Runs with PBE in VASP were made to find the biaxial strain in the (001) plane at which Li2AlGaO4 (C222_1) had a density of 3.285 g/cm³, within 0.008 g/cm³. The workflow allowed runs at -2, -1, 0, +1 and +2 % and at no other settings.

The search began at 0 %, which gave 3.247 g/cm³. The run left the value too low. As stretching a crystal usually lowers its density, the setting was moved to -1 %, and the result was 3.285 g/cm³. The tolerance was met at this point, and the search ended.